Here we want to know what strain along [001] under uniaxial stress brings the volume per atom of Al3BP2N2 (P-4m2) to 12.963 Å³, within a tolerance of 0.006 Å³. Each step is a calculation with r2SCAN using VASP 6.6.1. In this tutorial, the only settings we can run are 0, +0.8, +1.6 and +2.4 %.

As a first run, we take 0 %. This gives 12.845 Å³. So far the value is too low. Since stretching a crystal usually gives it more volume, the next setting should lie on the side this points to, so we try +0.8 %. It gives 12.883 Å³. Using a straight line through the two latest results, the estimate is about +2.48 %. The closest setting we can use is +2.4 %, and it yields 12.960 Å³. We are now within the tolerance, which ends the search after three runs.